Among 14 films that contain antimony, we want one with an electron affinity of 5.52 eV, accepting a deviation of up to 0.05 eV. The candidates are run one by one with PBEsol in VASP.

Earlier calculations already give the mean nearest-neighbour distance for every candidate. These values are collected here.

```
candidate          crystal structure                   film  mean nearest-neighbour distance (Å)
Ga2InSb3(100)                  I-4m2                  4.4 Å                                2.646
Al2SbP(110)                        –  9 Å, P at the surface                                2.449
Ga3Sb2P(11-20)                  P3m1                  4.2 Å                                2.452
GaInBiSb(11-20)                  R3m                  9.1 Å                                2.731
AlInB2Sb4(010)                    Cm                 10.1 Å                                2.378
Na6BiSb(11-20)                 P-6m2                 13.4 Å                                3.081
Ga4CdSb4S(11-20)                 R3m                  6.4 Å                                2.557
Al5Sb3As2(100)                 I-4m2                  8.5 Å                                2.536
GaInSbP(11-20)                   R3m                  6.3 Å                                2.502
Al2Ga4Sb3As3(010)                 Cm                 12.5 Å                                2.505
Sb3N5(001)                      Cmcm                 10.4 Å                                2.036
YbMg2Sb2(0001)                 P-3m1                 22.2 Å                                2.885
CaZrNi2Sb2(11-20)                R3m                  6.5 Å                                2.563
Sb2AsS2(110)                    C2/m                 14.7 Å                                2.492
```

We let earlier results guide the search. For films that contain antimony, those with a larger mean nearest-neighbour distance have mostly shown a smaller electron affinity.

The first candidate is Al2Ga4Sb3As3(010), and its electron affinity comes out as 4.18 eV. The result is below the target, which points to a crystal with a smaller mean nearest-neighbour distance. Next is Sb3N5(001) (2.036 Å), giving 5.53 eV. This crystal meets the target within the tolerance, so no further candidates were needed after two runs.